Using LDA in GPAW, I searched for the thickness of a film with (110) faces at which the calculated density of states near the Fermi level of Hf2Cu (I4/mmm) equals 1.17 states/eV per atom to within 0.02 states/eV per atom. Calculations can be carried out only at the following settings: 4.4, 6.6, 8.8 and 11 Å.

I started the search at 4.4 Å, which gave 1.34 states/eV per atom. Starting from an extreme setting gave a value that was too high. With every remaining setting on one side, 6.6 Å was tried next, and the result was 1.28 states/eV per atom. The result approached the target but did not reach it. Going on to 11 Å gave 0.92 states/eV per atom. The target lies between the results at 6.6 Å and 11 Å, so I next ran at 8.8 Å, between the two, and obtained 1.17 states/eV per atom. With 1.17 states/eV per atom at 8.8 Å, the target of 1.17 states/eV per atom is met after four runs in total.

The runs discussed so far are summarised below, in the order in which I made them.

```
thickness (Å)	DOS within 0.2 eV of the Fermi level (states/eV per atom)
4.4	1.34
6.6	1.28
11	0.92
8.8	1.17
```